Here, 10 antimony-doped crystals are candidates, and the task is to find one whose substitution energy is 3.787 eV, within 0.100 eV. Substitution energy is calculated for each in turn with r2SCAN in VASP.

The table below lists the distance to the site's neighbours of each candidate, taken from earlier calculations.

| candidate | crystal structure | defect | mean distance to neighbours (Å) |
|---|---|---|---|
| KBi2 | cubic Laves | Sb-doped, cell of 24 atoms | 3.3235 |
| Si3Ge3N8 | P31c | Sb-doped, cell of 28 atoms | 2.0350 |
| AlGa3P4 | P-4m2 | Sb-doped, cell of 32 atoms | 2.5546 |
| LaIrGe3 | I4mm | Sb-doped, cell of 25 atoms | 2.5499 |
| MgCu4Sn | F-43m | Sb-doped, cell of 24 atoms | 2.9522 |
| SnS2 | – | Sb-doped, sheet, cell of 36 atoms | 2.9213 |
| V3Ge | Pm-3n | Sb-doped, cell of 32 atoms | 2.7290 |
| MgGeP2 | I-42d | Sb-doped, cell of 32 atoms | 2.5876 |
| MoSn3S8 | R-3m | Sb-doped, cell of 24 atoms | 2.6197 |
| Sc5Pb3 | P6_3/mcm | Sb-doped, cell of 32 atoms | 3.1772 |

Earlier results for antimony-doped crystals show that those with a larger distance to the site's neighbours mostly have a lower substitution energy, and this guides the choice.

First, Sb-doped MgCu4Sn is calculated, giving 0.294 eV. Too low. Next comes Sb-doped Si3Ge3N8, whose distance to the site's neighbours is smaller at 2.0350 Å, and it gives 3.901 eV. Since the result is too high, Sb-doped LaIrGe3 is chosen for its larger distance to the site's neighbours (2.5499 Å). It gives 0.388 eV. Across three runs, the search did not find the wanted crystal. Going by the results and the guiding rule, its distance to the site's neighbours ought to be between 2.0350 Å and 2.5499 Å. None of the untried candidates is in that range. The closest result came from Sb-doped Si3Ge3N8, at 3.901 eV.